### Finding a crystal with a set density among crystals that contain magnesium

This search asks which of 10 crystals that contain magnesium has a density of 5.7 g/cm³, within 0.2 g/cm³. We calculate the density with LDA in GPAW, one candidate at a time. The table below lists the mean atomic mass of each candidate, which is already known.

| candidate | structure | mean atomic mass (u) |
|---|---|---|
| Mg2SnPBr3 | P4/mmm | 62.57 |
| Mg2SiO4 | spinel | 20.10 |
| Mg2Ag2BiSb | P-4m2 | 99.18 |
| MgPbSeS | R3m | 85.63 |
| Li2Mg | cubic Laves | 12.73 |
| MgC2 | I4/mmm | 16.11 |
| Mg4Ni3AgSb4 | P-43m | 72.35 |
| Mg5Al3 | C2 | 25.31 |
| NaMgP | P6_3mc | 26.09 |
| MgCdSe2 | P3m1 | 73.66 |

For crystals that contain magnesium, earlier results link a higher mean atomic mass to a higher density in most cases, and the choice of the next candidate follows this trend.

First, we calculate MgC2 and obtain 2.3 g/cm³.

To raise the value, the next candidate is Mg2SnPBr3, with a higher mean atomic mass of 62.57 u. It gives 4.3 g/cm³.

The last two results, joined by a straight line, point to a mean atomic mass of about 95.09 u. Of the candidates left, Mg2Ag2BiSb lies closest with 99.18 u. It gives 7.3 g/cm³.

From a straight line through the last two points, the target lies at a mean atomic mass near 79.65 u. The nearest remaining crystal, MgPbSeS at 85.63 u, returns 6.4 g/cm³.

A linear estimate through the last two results gives a mean atomic mass of about 75.09 u for the target. MgCdSe2, at 73.66 u, comes closest among those left and yields 4.7 g/cm³.

The search ends without a match. The results so far and the rule that guides the search indicate that the wanted crystal should have a mean atomic mass between 73.66 u and 85.63 u, but no untried candidate falls in that range. The closest result is that of MgPbSeS, at 6.4 g/cm³.